Search among crystals of space group R3m that contain sulfur for a specified value of the density of states near the Fermi level

Calculations with optB88-vdW in CP2K are used to find, among 10 crystals of space group R3m that contain sulfur, a crystal whose density of states near the Fermi level equals 0.55 states/eV per atom to within 0.03 states/eV per atom. Only one candidate is calculated at a time. The table below summarizes the mean atomic mass of each candidate, which does not need to be calculated.

```
candidate	mean atomic mass (u)
ZnSiS3	38
CuSbS2	62
NbSeS	68
ZnSiPbS4	61
ScNbPS2	47
TaSeS	97
PdPtTeS	115
GeBiSbS4	76
ReTeS	115
ReMoS4	68
```

For crystals of space group R3m that contain sulfur, a higher mean atomic mass has been found in earlier results to go mostly with a higher density of states near the Fermi level, and the selection was guided accordingly.

For ZnSiS3, the first candidate, the density of states near the Fermi level is calculated to be 0.25 states/eV per atom.

A crystal with a higher mean atomic mass is required because the result lies below the target. ReMoS4, with a mean atomic mass of 68 u, is calculated next and gives 0.68 states/eV per atom.

From a linear estimate, a mean atomic mass of about 59 u is expected to give the target. The calculation is therefore performed for ZnSiPbS4 (61 u), the closest remaining candidate, giving 0.29 states/eV per atom.

As the value falls short of the target, a candidate with a higher mean atomic mass is chosen, namely CuSbS2 (62 u), which yields 0.55 states/eV per atom.

This is within the tolerance of the target, 0.55 states/eV per atom, and this crystal is therefore identified as the one sought. The search ended after four runs.